## The pressure at which RuAs2 (Pnnm) reaches the wanted mean nearest-neighbour distance

In this part we want to find the pressure at which the mean nearest-neighbour distance of RuAs2 (Pnnm) reaches 2.4314 Å, within 0.0010 Å. To answer this we ran calculations with PET-OMat-S+D3(BJ) in UPET. The runs were limited to 0, 2, 4 and 6 GPa, so no other settings were available to us.

The first run, at 0 GPa, gives 2.4414 Å.

So far the value is too high. We know that pressure usually brings the atoms closer together, so the next step was 4 GPa, which gave 2.4230 Å.

Following a straight line through the two latest points, the target should be at roughly 2.2 GPa. At 2 GPa, the closest setting available, we get 2.4319 Å.

This meets the target of 2.4314 Å within the tolerance, which ends the search.